The aim is to find the strain along [0001] under uniaxial stress for which GaAlP2 (P3m1) has a band gap of 1.35 eV, to within 0.01 eV. Calculations with PBE, carried out in Elk 10.4.9, serve this purpose. The crystal structures used in these calculations had previously been relaxed with LDA. Only the settings -1.5, 0, +1.5 and +3 % are accessible to calculation.

An initial calculation at 0 % yields 1.51 eV. The value exceeds the target, but one run gives no indication of the direction to take. A second run at +1.5 % gives 1.44 eV. A straight line fitted to the last two values meets the target at approximately +3.4 %. The run at +3 %, the setting closest to this estimate, returns 1.35 eV. The value falls within the accepted tolerance, which brings the search to an end after three runs.